Goal: the pressure where GaN (zinc blende)'s density comes to 6.000 g/cm³, within 0.007 g/cm³. Calculations are done with PBE in Quantum ESPRESSO. Runs are possible only at 0, 1.5, 3 and 4.5 GPa.

At 0 GPa, the first run gives 5.895 g/cm³. At this point the value is too low. The next setting follows from a known fact: pressure raises the density. So we take 3 GPa. This gives 5.995 g/cm³. The value lies within the tolerance, so we stop.